## How the biaxial strain in the (0001) plane must be set to reach the wanted minimum direct gap in Si3N4 (P31c)

Problem: at which biaxial strain in the (0001) plane does the minimum direct gap of Si3N4 (P31c) reach 4.579 eV, to within 0.030 eV? This is answered by calculations with PBE in GPAW 26.7.0. Only -1.5, -0.75, 0, +0.75 and +1.5 % may be used as settings for the runs.

The first run, at 0 %, gives 4.720 eV. This is too high, and one run does not show which way to go, so a second run is made at -0.75 %. It gives 4.864 eV.

A straight line through the two latest results meets the target near +0.73 %, so the next run is at +0.75 %: 4.572 eV. That lies within the tolerance, and the search is complete after three runs.